At which pressure does the mean nearest-neighbour distance of SiC (P6_3mc) come to 1.8457 Å? The answer is found by calculations with PBE+D3(BJ) in GPAW. A deviation of up to 0.0020 Å is accepted. Calculations are restricted to the settings 0, 5, 10 and 15 GPa.

The starting setting is 0 GPa. The calculated value there is 1.8842 Å. The value so far is too high. Since pressure usually brings the atoms closer together, the next setting is taken from the side this points to. That setting is 10 GPa. It gives 1.8585 Å. The last two results define a straight line. This line meets the target at about 15.0 GPa. The next run uses the nearest setting, 15 GPa, and gives 1.8471 Å. The result is close enough to the target. The search finishes after three runs.